# Finding the strain along [0001] under uniaxial stress that gives IrTe6Br3 (R-3c) a chosen band gap

The task is to find the strain along [0001] under uniaxial stress at which IrTe6Br3 (R-3c) has a band gap of 1.059 eV. A deviation of 0.006 eV is allowed. Each run uses LDA in SIESTA 5.4.2. The atomic positions and cells had already been relaxed with r2SCAN+rVV10. Only a fixed set of settings is available. These are -0.75, 0, +0.75 and +1.5 %.

The first run is at 0 %. It gives 1.018 eV. This value is too low. One run does not show which way to go. So we make a second run at +1.5 %. It gives 0.942 eV. A straight line through the last two runs reaches the target at about −0.81 %. The nearest available setting is −0.75 %. It gives 1.057 eV. The value lies within the tolerance. We stop after three runs.